The search covers 9 crystals of space group P-1 and looks for a minimum direct gap of 5.513 eV ± 0.100 eV. Each candidate gets its own PBE0@PBE calculation in GPAW 26.7.0. The geometries are those relaxed beforehand with PBEsol.

The table gives the known mean atomic mass of each candidate.

<table>
<tr><th>candidate</th><th>mean atomic mass (u)</th></tr>
<tr><td>Na4PbO4</td><td>40</td></tr>
<tr><td>KLi3GeO4</td><td>22</td></tr>
<tr><td>Li4TeO5</td><td>24</td></tr>
<tr><td>Na4GeO4</td><td>25</td></tr>
<tr><td>Li4GeO4</td><td>18</td></tr>
<tr><td>Li4SnO4</td><td>23</td></tr>
<tr><td>Na4SnO4</td><td>31</td></tr>
<tr><td>Ca2MgP2H4O10</td><td>17</td></tr>
<tr><td>Li4SiO4</td><td>13</td></tr>
</table>

Earlier results for crystals of space group P-1 show a trend: as the mean atomic mass grows, the minimum direct gap mostly falls. This trend steers the choice of the next candidate. The candidate Li4GeO4 goes first and gives 6.689 eV. The result exceeds the target. We move to a higher mean atomic mass and pick Na4GeO4 (25 u), which gives 5.459 eV. The value falls within the tolerance, which makes this the crystal the search looks for.